At which biaxial strain in the (001) plane does the volume per atom of AlPtW6 (Pm-3) come to 16.04 Å³, within 0.02 Å³? I answered this with calculations using PBE in Quantum ESPRESSO 7.5. Only 0, +0.5, +1 and +1.5 % can be used as settings.

The first run, at 0 %, gives 15.79 Å³.

I found the value to be too low. As stretching a crystal usually gives it more volume, the next setting to try was +0.5 %, and it gave 15.91 Å³.

Drawing a straight line through the two most recent results puts the target at roughly +1.04 %. The nearest setting I can use is +1 %. It gives 16.03 Å³.

That is close enough to the target of 16.04 Å³, and no further runs were needed.